### Screening crystals of space group Pm-3m for a target bulk modulus

Among 8 crystals of space group Pm-3m, one with a bulk modulus of 125.9 GPa, within 5.0 GPa, is sought. Each candidate gets its own LDA calculation in CP2K. Earlier calculations give the volume per atom of every candidate:

| candidate | volume per atom (Å³) |
|---|---|
| P | 14.00 |
| Al4Sb3As | 21.49 |
| Cr3GaN | 10.52 |
| LaB6 | 9.86 |
| SnPb3Se4 | 26.64 |
| Ca3AsCl3 | 25.48 |
| Al4SbAs3 | 19.05 |
| Pb4Te3S | 30.32 |

Among crystals of space group Pm-3m, a larger volume per atom has mostly gone with a lower bulk modulus in earlier results, so that guides which candidate to try.

The first candidate is Ca3AsCl3. Its bulk modulus comes out as 45.4 GPa.

That is below the target, so the next candidate should have a smaller volume per atom: Al4SbAs3, whose volume per atom is 19.05 Å³. It gives 83.3 GPa.

Following a straight line through the last two results, a volume per atom of about 11.82 Å³ should fit. Cr3GaN, with 10.52 Å³, is the nearest remaining and gives 285.0 GPa.

The value lies above the target. A larger volume per atom is called for, and P, at 14.00 Å³, gives 124.3 GPa.

The search ends here, with this crystal as the answer.